# Adjusting biaxial strain in the (001) plane to reach a target density in Si3Ge3SnC (Cm)

Target for this series: a density of 4.551 g/cm³ for Si3Ge3SnC (Cm), within 0.006 g/cm³, by adjusting the biaxial strain in the (001) plane. Calculations are done with PBE in VASP. The accessible settings are limited to -2.25, -1.5, -0.75 and 0 %, and the answer is therefore confined to these values.

The initial run at 0 % returned 4.514 g/cm³. Since the value so far is too low and stretching a crystal usually lowers its density, the search continued with -1.5 %. This run gave 4.595 g/cm³.

The last two results, joined by a straight line, indicate roughly -0.69 %. At -0.75 %, the closest setting, the result was 4.553 g/cm³. This result falls within the accepted tolerance around the target of 4.551 g/cm³. No further setting was tested.